Goal: find which of 14 crystals that contain antimony has a density of states near the Fermi level of 0.501 states/eV per atom, within 0.020 states/eV per atom. We calculate the density of states near the Fermi level one candidate at a time with PBEsol in the unnamed plane-wave code.

For a start, here is the mean nearest-neighbour distance of each candidate from earlier calculations.

| candidate | structure | mean nearest-neighbour distance (Å) |
|---|---|---|
| Ta2AgSb3 | P-4m2 | 2.83 |
| Y2AlFe2Sb | Amm2 | 2.65 |
| PtSnSb | Pmn2_1 | 2.65 |
| InAg4Sn2Sb | I4/mmm | 2.82 |
| Mn3Au2PtSb3 | P3m1 | 2.69 |
| Mn3Ni2PtSb3 | P3m1 | 2.52 |
| Al2SbP | R-3m | 2.61 |
| Mn3Cu2PtSb3 | P3m1 | 2.59 |
| In2Au2SnSb | P-4m2 | 2.87 |
| Ta3Sb2 | R-3m | 2.85 |
| Bi4SbIO4 | C2/m | 2.50 |
| Al3SbN2 | P3m1 | 2.04 |
| Zn2Ni2SbAs | P4mm | 2.54 |
| MnNi2Sb | Heusler | 2.58 |

For crystals that contain antimony, past results show mean nearest-neighbour distance and density of states near the Fermi level mostly rising together: a larger mean nearest-neighbour distance, a higher density of states near the Fermi level. That steers the search.

1. Starting with Mn3Ni2PtSb3: 0.248 states/eV per atom.
2. Below target. Next is InAg4Sn2Sb, with a larger mean nearest-neighbour distance (2.82 Å). Result: 0.461 states/eV per atom.
3. Too low, so we chose Ta3Sb2, with a larger mean nearest-neighbour distance of 2.85 Å. It gives 0.601 states/eV per atom.
4. Too high, so we chose Ta2AgSb3, with a smaller mean nearest-neighbour distance of 2.83 Å. It gives 0.504 states/eV per atom.

So this crystal is the one the search was after. Done after four runs.